**Searching films that contain tellurium for a target ionisation energy**

This search asks which of 13 films that contain tellurium has an ionisation energy of 5.7 eV to within 0.1 eV. Candidates are calculated one by one with PBEsol, using GPAW. We took the structures as relaxed with r2SCAN and did not relax them again. Here are the band gaps of the candidates, from calculations done before.

```
candidate,crystal structure,film,band gap (eV)
Zn2BeTeS2(010),Imm2,3.9 Å,2.147
Sn3TeSe2(100),Immm,8.7 Å,0.481
ZnTe(110),zinc blende,13.1 Å,1.646
Hg2TeS(11-20),R3m,6.6 Å,0.807
GeSnTeSe(11-20),R3m,6.3 Å,0.721
Hg3TeS2(11-20),P3m1,8.8 Å,0.772
Cd2TeSe(11-20),P3m1,4.4 Å,2.383
MgTe(110),rock salt,8.4 Å,0.879
Pb2TeS(11-20),R-3m,8.9 Å,1.109
MgPb2Te2Se(110),I4mm,9.4 Å,0.702
HgCdTe2(11-20),R3m,9.4 Å,0.964
BeCd4Te3Se2(010),Cm,8.6 Å,1.615
Cd3TeSe2(10-10),P6_3mc,3.8 Å,1.687
```

For films that contain tellurium, earlier results suggest that the band gap and the ionisation energy tend to rise together. That helps in choosing which candidate to try.

Our first choice is Cd3TeSe2(10-10), with a result of 5.4 eV.

The result is below the target. Next is Zn2BeTeS2(010), with a larger band gap of 2.147 eV, which gives 4.7 eV.

This goes against the rule of thumb, since Zn2BeTeS2(010) moved away from the target. The band gap is clearly not the only factor, and the search goes on. We need a higher value, so we choose Cd2TeSe(11-20) with its larger band gap of 2.383 eV. It gives 5.7 eV.

So this is the crystal that matches the target of 5.7 eV, and the search ends.